Goal: find which of 8 films with (010) faces has a surface energy of 1.212 J/m², within 0.030 J/m². Candidates are calculated one at a time with PBE+D3 in SIESTA. Earlier calculations have already provided the mean nearest-neighbour distance of every candidate:

| candidate | crystal structure | film | mean nearest-neighbour distance (Å) |
|---|---|---|---|
| MgZnO2(010) | Cmmm | 3.9 Å | 1.9443 |
| ZnHg2Te3(010) | Imm2 | 20.6 Å | 2.7207 |
| SnSiO4(010) | Cmmm | 6.4 Å | 1.8746 |
| BaSnS2(010) | P2_1/c | 6.0 Å | 2.7313 |
| Mg2Zn3Te5(010) | R3m | 4.4 Å | 2.6727 |
| Cd4SeS3(010) | Cm | 8.5 Å | 2.5242 |
| LaSbO4(010) | Pbcn | 12.9 Å | 2.0730 |
| CaHgF4(010) | Cmmm | 11.1 Å | 2.2494 |

Among films with (010) faces, a larger mean nearest-neighbour distance has mostly gone with a lower surface energy in earlier results, and the choice follows this.

ZnHg2Te3(010) comes first and gives 0.350 J/m². Too low. We move to a smaller mean nearest-neighbour distance and take Cd4SeS3(010) (2.5242 Å), which gives 0.516 J/m². Below target. The next candidate, LaSbO4(010), has a smaller mean nearest-neighbour distance of 2.0730 Å and gives 1.188 J/m². That matches the target of 1.212 J/m², so this crystal is the one sought. The search ends after three runs.